The biaxial strain in the (001) plane at which the density of YSc4N5 (Immm) reaches 4.696 g/cm³ within 0.010 g/cm³ is sought. It is determined by r2SCAN calculations with VASP. Runs are restricted to -1.6, -0.8, 0, +0.8 and +1.6 %, and no other settings can be used.

The calculation at +0.8 % yields 4.580 g/cm³. It is known that stretching a crystal usually lowers its density. With the current value too low, 0 % was therefore chosen next, and 4.637 g/cm³ was obtained. From a straight line through the last two results, the target is expected at about -0.83 %. The run at -0.8 %, the nearest possible, gives 4.694 g/cm³. This is within the tolerance, and the search ends.